Adjustment of biaxial strain in the (0001) plane to reach a set minimum direct gap for ZnSnO3 (R-3)

For ZnSnO3 (R-3), the biaxial strain in the (0001) plane giving a minimum direct gap of 1.306 eV, to within 0.010 eV, was sought through a series of calculations with PBE in FLEUR MaX-R8.1. The geometries used here came from an earlier relaxation with PBEsol. At no setting other than 0, +1, +2 and +3 % was a run possible.

The search began at 0 %, where the calculation gave 1.586 eV. At the outermost setting, the first run had returned a value above the target. The search continued on the one remaining side with +1 %, which gave 1.507 eV.

From the last two runs, a linear estimate placed the target at roughly +3.5 %. The nearest setting available was +3 %, which gave 1.308 eV. With this value inside the tolerance, the search was complete after three runs.